## Crystals that contain niobium screened for a given bulk modulus

Which of 11 crystals that contain niobium has a bulk modulus of 308 GPa, within 7 GPa? Candidates were calculated one at a time with r2SCAN+D3(BJ) in the unnamed code. Values of the volume per atom from earlier calculations are given below for all candidates.

| candidate | structure | volume per atom (Å³) |
|---|---|---|
| NbTe2 | P6_3/mmc | 27.195 |
| TiNbPC | P4/mmm | 13.078 |
| NbMo3S8 | Imm2 | 18.186 |
| Sr3LiNbO6 | R-3c | 13.901 |
| NbSe2 | P6_3/mmc | 22.289 |
| NaNbO3 | R-3 | 12.591 |
| Na2TaNbO6 | R3 | 12.604 |
| TiNbCN | P4/mmm | 10.325 |
| TiNbAsC | P4/mmm | 14.035 |
| NbMoS4 | P-6m2 | 18.649 |
| NbTeSe | P-3m1 | 24.453 |

Previous results for crystals that contain niobium indicated that the bulk modulus mostly fell as the volume per atom rose, those with a larger volume per atom having a lower bulk modulus. The search followed this. First, NbMo3S8 was calculated: 60 GPa. Since the value fell short of the target, TiNbCN, with its smaller volume per atom of 10.325 Å³, was taken next, giving 309 GPa. This crystal met the target within the tolerance, so the search ended here.